I looked for the thickness of a film with (110) faces at which the mean nearest-neighbour distance of GaAs (zinc blende) comes to 2.456 Å, within 0.003 Å, using SevenNet-l3i5 in SevenNet 0.13.0. The setup allows runs at 4.1, 8.1, 12.2 and 16.3 Å and at no other settings.

I started at 12.2 Å, which gives 2.466 Å. Since the result is too high and a single run shows no direction, I ran 8.1 Å next. It gives 2.457 Å. This meets the target of 2.456 Å within the tolerance, and the search stops after two runs.